## A wanted elastic constant C33 among crystals that contain gallium: work so far

Among 14 crystals that contain gallium, I am looking for one with an elastic constant C33 of 89 GPa, within 10 GPa. I calculate the elastic constant C33 one candidate at a time with SevenNet-l3i5 in SevenNet 0.13.0.

Earlier calculations already provide the formation energy of each candidate. I list these values here.

| candidate | formation energy (eV/atom) |
|---|---|
| GaAlAs2 (P-4m2) | -0.43 |
| GaInCu2O5 (P6_3/mmc) | -1.11 |
| AlGaInP3 (P3m1) | -0.41 |
| GaInAsN (P3m1) | -0.07 |
| Al2GaInSb4 (R3m) | -0.14 |
| AlGaIn2N4 (P3m1) | -0.36 |
| Ga4C (R-3m) | 0.20 |
| GaAgO2 (R-3m) | -1.24 |
| Ga3In2Sb5 (R3m) | -0.11 |
| SrGa2Ge2O8 (P-3) | -2.00 |
| Ga4BiSb3 (P-4m2) | -0.09 |
| ScGaCuO4 (R3m) | -2.01 |
| Sc3Al4GaO12 (R3) | -3.01 |
| GaWN2 (P6_3/mmc) | -0.19 |

Earlier results for crystals that contain gallium indicate that the elastic constant C33 tends to be lower when the formation energy is higher, so I chose candidates with this in mind.

1. I started with ScGaCuO4. Its elastic constant C33 comes out as 206 GPa.
2. Since the result is too high, I moved to GaAgO2, whose formation energy is higher at -1.24 eV/atom. The result is 389 GPa.
3. The result for GaAgO2 moved away from the target, against the rule of thumb, so the formation energy is not all that counts. I continue the search. Since the result is too high, I moved to GaInAsN, whose formation energy is higher at -0.07 eV/atom. The result is 127 GPa.
4. A straight line through the last two results puts the target at a formation energy of about 0.10 eV/atom. Of the remaining candidates, Ga4C comes nearest (0.20 eV/atom), and it gives 93 GPa.

With 93 GPa for Ga4C, the target of 89 GPa is met. In all I made four runs.